Goal of this search: a lattice parameter a of 3.2327 Å for WSi2 (I4/mmm), with a tolerance of 0.0008 Å. The setting varied is share of Si replaced by Ga. Calculations use SevenNet-l3i5 in SevenNet. Only a limited set of settings is available. It consists of 0, 5.56, 10 and 25 %.

First try: 10 %. This gives 3.2440 Å. Too high, then. With one run, the direction is not yet clear. We try 25 % next and get 3.2499 Å.

This step made things worse. A run on the other side, at 5.56 %, gives 3.2400 Å. Right direction, too short a step. We go on to 0 % and get 3.2332 Å. Close enough. The target of 3.2327 Å is reached, and the search ends after four runs.